# Finding the pressure that gives V2O5 (Pmmn) a chosen volume per atom

For V2O5 (Pmmn), the task is to find the pressure at which the volume per atom equals 12.06 Å³ to within 0.02 Å³. The runs below are r2SCAN+D3(BJ)-ATM calculations done in the unnamed plane-wave code. Calculations are available at 0, 0.5, 1 and 2 GPa and at no other settings.

At 0.5 GPa, the first run gives a value of 12.37 Å³.

We know that pressure lowers the volume per atom. With the current value too high, this points to 2 GPa as the next setting, which gives 12.07 Å³.

This is within the tolerance, so the search ends after two runs.